Finding the right Young's modulus among crystals that contain gallium

To find which of 15 crystals that contain gallium has a Young's modulus of 102 GPa within 5 GPa, we run PBEsol calculations in VASP 6.6.1, one candidate at a time. For reference, the following table lists the formation energy of each candidate, taken from earlier calculations.

```
candidate	formation energy (eV/atom)
AlGaIn4P6 (P3m1)	-0.2635
AlGa3Se6 (R3)	-0.5121
SrGa2Pt3 (P6/mmm)	-0.8659
Li5GaTeN2 (P4/mmm)	-0.5081
AlGaHgO4 (R3m)	-1.7260
LiGa2Ru (Heusler)	-0.3473
ScGa2InN4 (Pm)	-0.7125
Al2GaInSb4 (R3m)	-0.0898
Al2GaSb2P (Cm)	-0.2168
GaInO3 (R-3)	-1.7895
Ga3CuP2Te2 (P-4m2)	-0.2832
AlGa2InS6 (R3)	-0.6856
AlGa2As3 (Imm2)	-0.3510
Al2GaF9 (P-3m1)	-3.2513
AlGa3P4 (P-4m2)	-0.4458
```

For crystals that contain gallium, a higher formation energy has mostly gone along with a lower Young's modulus in earlier results. That trend guides which candidate to try.

Our first calculation, for ScGa2InN4, yields 176 GPa. That is too high, so we turn to a crystal with a higher formation energy: Al2GaInSb4, whose formation energy is -0.0898 eV/atom. It gives 67 GPa. A linear estimate through the two most recent results gives a formation energy of about -0.2897 eV/atom. Of the candidates still available, Ga3CuP2Te2 lies nearest at -0.2832 eV/atom, and its result is 91 GPa. From a linear estimate based on the last two results, the target lies at a formation energy of about -0.3718 eV/atom. Among those left, AlGa2As3 is nearest (-0.3510 eV/atom) and gives 105 GPa. That settles it: this is the crystal the search set out to find.